Search over pressure for the target lattice parameter c of ZrTiPb2O6 (P4/mmm)

For ZrTiPb2O6 (P4/mmm), the pressure is varied until the lattice parameter c equals 8.143 Å within 0.008 Å. Each run is a SevenNet-l3i5 calculation in SevenNet 0.13.0. Calculations can be carried out for 0, 3, 6, 9 and 12 GPa only, and at no other setting.

At 9 GPa, the first result is 8.011 Å. Pressure usually shortens the lattice parameters. With the value too low, this points to 6 GPa as the next setting. Result: 8.051 Å. Drawing a straight line through the last two points puts the target near -0.9 GPa. The run at 0 GPa, the closest available setting, gives 8.142 Å. This satisfies the tolerance, so no further runs are needed. Total: three runs.

For reference, the runs described above are tabulated here in chronological order.

<table>
<tr><th>pressure (GPa)</th><th>c (Å)</th></tr>
<tr><td>9</td><td>8.011</td></tr>
<tr><td>6</td><td>8.051</td></tr>
<tr><td>0</td><td>8.142</td></tr>
</table>